I looked for a crystal among 12 crystals that contain beryllium whose band gap is 7.61 eV to within 0.30 eV, computing one at a time with WC in GPAW. Geometries come from an earlier relaxation with PBEsol.

The mean atomic mass is already known for each candidate:

| candidate | mean atomic mass (u) |
|---|---|
| BeO (wurtzite) | 12.5 |
| ZnBe2Cu3 (P-3m1) | 45.7 |
| BeS (zinc blende) | 20.5 |
| BeCu (CsCl type) | 36.3 |
| Be3GeC2 (P6_3/mmc) | 20.6 |
| Zn2BeCu3 (P-3m1) | 55.1 |
| ZnBe2N2 (P-3m1) | 22.3 |
| CaBe2N2 (P-3m1) | 17.2 |
| CaBe2P2 (P-3m1) | 24.0 |
| MgBe2N2 (P-3m1) | 14.1 |
| BeF2 (P3_121) | 15.7 |
| Be12Co (I4/mmm) | 12.9 |

Going by past results for crystals that contain beryllium, those with a higher mean atomic mass mostly show a smaller band gap, and the candidate is chosen accordingly. I started with CaBe2N2. Its band gap comes out as 1.89 eV. Fell short. Next, BeO, whose mean atomic mass is lower at 12.5 u, gives 7.45 eV. So this one matches 7.61 eV, and the search ends here.